### Tuning the density of In2Se2S (P-3m1) through the biaxial strain in the (0001) plane

To find the biaxial strain in the (0001) plane at which In2Se2S (P-3m1) has a density of 5.589 g/cm³, within 0.010 g/cm³, a series of PET-OMat-S+D3(BJ) calculations was run in UPET. Runs can be performed at -2, -1, 0, +1 and +2 %, and at no settings in between.

We start at 0 %, where the calculation yields 5.713 g/cm³.
At this point the result is too high. It is known that stretching a crystal usually lowers its density. This points the search toward +1 %, where the value is 5.646 g/cm³.
A linear estimate from the last two results places the target near +1.9 %, so the next run is at +2 %, the closest available setting. It yields 5.590 g/cm³.
That value is close enough to the target of 5.589 g/cm³, and no further runs are needed.